Which of 9 crystals that contain nitrogen has a volume per atom of 8.1 Å³ within 0.3 Å³? Candidates are calculated one at a time with revPBE+D3(BJ) in CP2K 2026.2.

The mean atomic mass of each candidate is already known and is listed below.

```
candidate	structure	mean atomic mass (u)
GaAlN2	R3m	31.2
ZnGeN2	P3m1	41.5
BN	rock salt	12.4
Al3GaAs2N2	Fmm2	41.1
GaN	rock salt	41.9
AlIn2P2N	Imm2	55.4
Al6As2PN3	Cm	32.1
Al2PN	R3m	24.7
AlN	rock salt	20.5
```

The choice of candidate follows a trend seen in earlier results for crystals that contain nitrogen. There, a higher mean atomic mass mostly comes with a larger volume per atom. Candidate 1: AlIn2P2N. Result: 19.4 Å³. The result is above the target, so the next candidate has a lower mean atomic mass: AlN, at 20.5 u. It gives 8.0 Å³. This crystal meets the target of 8.1 Å³ within tolerance. The search ends after two runs.